To find a crystal with a change in volume per atom of -1.416 % (within 0.200 %) among 16 point defects in crystals that contain arsenic, I ran GFN1-xTB calculations in tblite, one candidate after another.

The table below gives the distance to the site's neighbours for each candidate, taken from earlier calculations.

```
candidate,crystal structure,defect,mean distance to neighbours (Å)
Al5AsP4,I-4,"Te-doped, cell of 40 atoms",2.6546
B2AsN,C2/m,"12.5% O, +3% biaxial strain in the (010) plane",1.5774
AlGa2As3,P3m1,"Be-doped, cell of 36 atoms",2.3452
GaAlAs2,Cm,"Si-doped, cell of 32 atoms",2.3635
BAs,zinc blende,"Se-doped, cell of 32 atoms",2.0838
AlIn4As2P3,R3m,11.1% C,2.2028
Al4AsP3,Pm,6.25% Zn,2.5531
AlAs,wurtzite,25% Pb,2.8156
Al3Ga2As5,R3m,"Ge-doped, cell of 30 atoms",2.5403
Al5GaAs2P4,Cm,"Sb-doped, cell of 36 atoms",2.5966
B6AsP5,Cm,10% Si,1.9847
In4AsP3,R3m,"Pb-doped, cell of 32 atoms",2.6368
Al2Ga3As5,R3m,"Bi-doped, cell of 30 atoms",2.6404
Al2Ga3As2P3,Cm,"S-doped, cell of 30 atoms",2.4333
GaAs,zinc blende,6.25% Sb,2.7354
Ga2AsP,R3m,"Sn-doped, cell of 28 atoms",2.6726
```

Among point defects in crystals that contain arsenic, a larger distance to the site's neighbours usually goes with a larger change in volume per atom, at least in earlier results. That steered which candidates I picked.

1. I started with S-doped Al2Ga3As2P3, which came out at 1.369 %.
2. That is too high, so the next candidate had a smaller distance to the site's neighbours: AlIn4As2P3 with 11.1% C, at 2.2028 Å. It gave -2.447 %.
3. Fitting a straight line to the last two results gives a distance to the site's neighbours of 2.2651 Å or so for the target. Among the rest, Be-doped AlGa2As3 is closest at 2.3452 Å, and its value came to -1.519 %.

This crystal fits the target, so no further candidates needed checking.